**Search over biaxial strain in the (001) plane for a target in-plane stress of V (bcc)**

The in-plane stress of V (bcc) should reach 0.74 GPa within 0.20 GPa. The biaxial strain in the (001) plane is varied to find the point. Method: PET-MAD-S 1.6, program: UPET 0.3.1. Calculations can be done for -1, -0.5, +0.5 and +1 % and for no other settings.

The first run is at −0.5 %. It gives −0.92 GPa. More stretching needs more tensile stress. The value so far is too low. So +1 % is tried next. It gives 1.76 GPa. A straight line through the last two runs reaches the target at about +0.43 %. The nearest available setting is +0.5 %. It gives 0.87 GPa. This lies within the tolerance. The search ends.